Calculations with r2SCAN in VASP were used to find the biaxial strain in the (010) plane that brings the volume per atom of Pd3Pt2IrGe3 (Pm) to 15.237 Å³ within 0.020 Å³. Calculations are available only at -3, -1.5, 0, +1.5 and +3 %.

The initial calculation at 0 % yields 15.370 Å³.

The value obtained so far is too high, and stretching a crystal usually gives it more volume. The search therefore moved to −1.5 %, where the result is 15.236 Å³. With this result inside the tolerance, the search is complete. It required two runs.